How to pick, from point defects in crystals that contain arsenic, a crystal with a chosen change in volume per atom

The task is to pick, from 10 point defects in crystals that contain arsenic, the one whose change in volume per atom is −1.2 % within 0.1 %. We work through the candidates one by one, using r2SCAN in VASP.

The table below lists the distance to the site's neighbours of each candidate, taken from earlier calculations.

```
candidate    crystal structure                      defect  mean distance to neighbours (Å)
ZnSiAsP                     Cc  Ge-doped, cell of 32 atoms                           2.3787
BaFe2AsP                  I4mm  Cs-doped, cell of 25 atoms                           3.6951
Al3Ga4SbAs6              I-4m2                     8.33% C                           2.0324
In4Sb2AsP                  I-4  Sn-doped, cell of 32 atoms                           2.7867
GaAlAs2                   P3m1  Be-doped, cell of 48 atoms                           2.3034
Al4Sb3As                  Amm2  Pb-doped, cell of 32 atoms                           2.8940
Ga5As4P                     Cm  Se-doped, cell of 50 atoms                           2.5575
CsCo2As2                I4/mmm  Ni-doped, cell of 25 atoms                           2.3230
Al3AsPN                   P3m1                    11.1% Ge                           2.3779
In3SbAs2                    Cm  Cd-doped, cell of 24 atoms                           2.6769
```

When we look at earlier results for point defects in crystals that contain arsenic, a larger distance to the site's neighbours tends to go with a larger change in volume per atom. That gives us a sensible way to choose. The first candidate is Sn-doped In4Sb2AsP, and its change in volume per atom comes out as 0.0 %. To bring the value down toward the target, we try Se-doped Ga5As4P, with a smaller distance to the site's neighbours of 2.5575 Å. The result is 1.1 %. For Se-doped Ga5As4P the value went the wrong way, which the rule of thumb did not predict. This shows the distance to the site's neighbours is only part of the story, and the search continues. We are above the target, so we go to Be-doped GaAlAs2, whose distance to the site's neighbours of 2.3034 Å is smaller. This gives −1.2 %. This is within the tolerance of the target, so this crystal is the one we were looking for.